Finding the strain along [110] under uniaxial stress at which GaPO4 (I-4) reaches a target volume per atom

The task is to bring the volume per atom of GaPO4 (I-4) to 15.300 Å³, within 0.020 Å³, by changing the strain along [110] under uniaxial stress. Each run is an r2SCAN calculation in VASP 6.6.1. Only a fixed set of settings can be used. These are 0, +1.2, +2.4 and +3.6 %.

We begin with 0 % and obtain 14.951 Å³. With the value too low, and knowing that stretching a crystal usually gives it more volume, we choose +1.2 %. This run gives 15.078 Å³. By a straight line through the last two runs, the target lies near +3.3 %. The nearest setting is +3.6 %. It yields 15.304 Å³. This meets the target. The search is over after three runs.